At which pressure does the lattice parameter a of GaAlP2 (P3m1) reach 3.62 Å, within 0.01 Å? Calculations with LDA in VASP 6.6.1 answer this. The possible settings are 0, 5, 10 and 20 GPa. Values between them were not calculated.

The first run is made at 0 GPa. The result is 3.82 Å. So far the value was too high. The search moved to 5 GPa because pressure usually shortens the lattice parameters. This run gave 3.76 Å.

By a linear estimate, the target lies at about 16.7 GPa. The run is made at 20 GPa, the nearest possible setting. It yields 3.62 Å. This is close enough to the target. The search took three runs in all.